Which of 12 crystals that contain titanium has a density of 5.4 g/cm³, within 0.2 g/cm³? Candidates are calculated one after another with PBEsol in Quantum ESPRESSO. The table lists the candidates with their known mean atomic masses.

\begin{tabular}{lrr}
\hline
candidate & structure & mean atomic mass (u) \\
\hline
MgTi & R-3m & 36.1 \\
SrCaTiRuO6 & Pmmm & 37.3 \\
BaHfTi2O6 & P4/mmm & 50.8 \\
TiSi5N8 & I-4 & 21.5 \\
Ti2TaNbRu4 & P4/mmm & 96.7 \\
Ti2Sn & P6\_3/mmc & 71.5 \\
TiPtSi2 & Pmmm & 74.8 \\
TiIrSi2 & P2\_1/m & 74.1 \\
ZrTiN2 & R-3m & 41.8 \\
KTiPI & R3m & 61.2 \\
HfTiVN3 & I4mm & 53.2 \\
TiPbSO2 & Pmm2 & 63.8 \\
\hline
\end{tabular}

The choice is guided by earlier results for crystals that contain titanium: those with a higher mean atomic mass mostly have a higher density.

The search opens with TiIrSi2, whose density comes out as 8.8 g/cm³.

With the result too high, ZrTiN2 is chosen for its lower mean atomic mass of 41.8 u. It returns 6.6 g/cm³.

Linear estimate: a mean atomic mass near 24.2 u. The closest remaining candidate is TiSi5N8, at 21.5 u, with a result of 3.5 g/cm³.

Joining the two latest results by a straight line points to a mean atomic mass of roughly 33.9 u. MgTi, with 36.1 u, is nearest among those left and yields 3.2 g/cm³.

With MgTi, the result moves the wrong way, which shows that mean atomic mass alone does not decide the outcome. With the result too low, SrCaTiRuO6 is chosen for its higher mean atomic mass of 37.3 u. It returns 5.3 g/cm³.

Here the crystal that was looked for is found, and no further candidates are needed.